This search looks among 9 crystals of space group P4/mmm for one with a bulk modulus of 185.99 GPa, within 5.00 GPa. Candidates are calculated one by one with vdW-DF-C09 in SIESTA 5.4.2.

Earlier calculations give the volume per atom of each candidate. The table lists these values.

| candidate | volume per atom (Å³) |
|---|---|
| CaSn3Se2S2 | 25.60 |
| WSO2 | 17.04 |
| Ca2SO | 18.52 |
| RbTlH2 | 20.08 |
| AgAu | 17.06 |
| Ni2CN | 8.29 |
| WS2O | 20.73 |
| HfTiPb2O6 | 13.08 |
| YH2F | 19.32 |

We choose candidates using a trend in earlier results for crystals of space group P4/mmm. In these, the bulk modulus is mostly lower when the volume per atom is larger. First, RbTlH2 is calculated. The result is 21.99 GPa. Too low. A crystal with a smaller volume per atom is next. HfTiPb2O6 has 13.08 Å³ and gives 185.26 GPa. This is the crystal we were looking for. No more candidates are needed.